We run VASP with PBE at several values of the share of As replaced by Sb until the band gap of BAs (zinc blende) lies within 0.020 eV of 1.217 eV. The setup permits runs at 0, 25, 50, 75 and 100 %. No intermediate or further settings enter the calculation.

Starting at 100 %, we find 0.755 eV.
The value from the first run is too low. That run used an extreme setting, so the search moves to the one side left open and tries 75 %. The result is 0.818 eV.
We keep the direction and extend it to 50 %. The result is 0.834 eV.
Since the last step helps but does not reach the target, we move on to 25 % and find 1.022 eV.
Not far enough yet. The next run goes on to 0 % and returns 1.203 eV.
The value falls within the tolerance. We stop the search.

Below we list the runs described so far, one row per run, in order of execution.

\begin{tabular}{lr}
\hline
share replaced (\%) & band gap (eV) \\
\hline
100 & 0.755 \\
75 & 0.818 \\
50 & 0.834 \\
25 & 1.022 \\
0 & 1.203 \\
\hline
\end{tabular}